# A search of crystals of four elements for a given effective electron mass

The task is to find, among 15 crystals of four elements, one with an effective electron mass of 0.28 mₑ ± 0.02 mₑ. Candidates are calculated one after another with LDA in SIESTA. The geometries come from a prior relaxation with PBE, a method other than the one used for the properties. The band gap of each candidate is known from earlier calculations and is listed in the table below.

| candidate | structure | band gap (eV) |
|---|---|---|
| AlGaIn2O6 | Cm | 1.16 |
| BaZrAl2O6 | P4/mmm | 1.60 |
| AlGaSbAs | Cm | 0.30 |
| Rb2SrPbBr6 | P2_1/c | 2.50 |
| Na4VAlO6 | F222 | 1.58 |
| AlIn2BN4 | Pm | 0.89 |
| AlInB2N4 | R3m | 0.96 |
| ZrSi2GeO8 | I-4m2 | 0.95 |
| MgSi2SnO7 | C2 | 3.09 |
| BaSrTi2O6 | Amm2 | 1.73 |
| AlGaSbP | R3m | 0.30 |
| Na2Li2B2O5 | P1 | 3.87 |
| NaLiAg2Te2 | P-3m1 | 0.42 |
| ScAlIn2N4 | Cm | 1.22 |
| HgSnPb4S6 | P-3m1 | 0.37 |

Earlier results for crystals of four elements show that those with a larger band gap mostly have a larger effective electron mass. This guides the choice of the next candidate. We start with AlIn2BN4. Its effective electron mass comes out as 0.16 mₑ. Since the value is too low, the next crystal should have a larger band gap. The choice is AlInB2N4, at 0.96 eV, and it yields 0.45 mₑ. The value is too high, so the search turns to a smaller band gap: ZrSi2GeO8, at 0.95 eV, gives 0.37 mₑ. The search ends here without a match. From the results so far and the rule that guided the search, the wanted crystal should have a band gap between 0.89 eV and 0.95 eV, but none of the untried candidates falls in that range. The closest result was that of ZrSi2GeO8, with 0.37 mₑ.